We have 9 crystals of space group P4_2/mnm and want one whose mean nearest-neighbour distance is 1.89 Å, give or take 0.02 Å. The mean nearest-neighbour distance is calculated with WC in SIESTA 5.4.2, one candidate at a time. Below is the mean atomic mass for every candidate, known before the search starts.

| candidate | mean atomic mass (u) |
|---|---|
| SnO2 | 50.24 |
| ZnSe | 72.18 |
| ZnO | 40.69 |
| MoO2 | 42.65 |
| ZnS | 48.72 |
| NiO | 37.35 |
| MgO | 20.15 |
| CrO2 | 28.00 |
| HfO2 | 70.16 |

Previous calculations on crystals of space group P4_2/mnm show a pattern: where the mean atomic mass is higher, the mean nearest-neighbour distance is mostly larger as well. This steers our choice.

We began with ZnO, whose mean nearest-neighbour distance comes out at 1.94 Å. Too high. Going to a lower mean atomic mass, we tried NiO (37.35 u) and got 1.88 Å. This crystal meets the target of 1.89 Å, which completes the search.